# Volume per atom of ZnS (wurtzite) as a function of share of Zn replaced by Mg

At which share of Zn replaced by Mg does the volume per atom of ZnS (wurtzite) reach 19.2 Å³, within 0.2 Å³? Calculations with PBEsol in GPAW answer this. Values are available at 0, 16.7, 50, 83.3 and 100 %. Other settings have no entries.

The first run, at 16.7 %, gives 19.8 Å³. This is above the target, and the direction is not yet known. The next run is at 0 % and gives 19.2 Å³. The result is within the tolerance, so no further run is needed.